For Na5InS4 (P2_1/m), which share of S replaced by Se brings the effective hole mass to 0.629 mₑ, within 0.006 mₑ? We calculate it with vdW-DF-cx, using SIESTA 5.4.2. Any run has to use one of 37.5, 50, 87.5 and 100 %. Settings in between are not available.

Starting from 100 %, we obtain 0.509 mₑ. The first run used a setting at the end of the range. Its result was too low. Only settings on one side remain. The next run uses 50 %. It gives 0.605 mₑ. Fit a straight line to the last two results and the target lands at roughly 37 %. At 37.5 %, the nearest setting, we get 0.629 mₑ. This is close enough to 0.629 mₑ, within the tolerance. The search ends after three runs.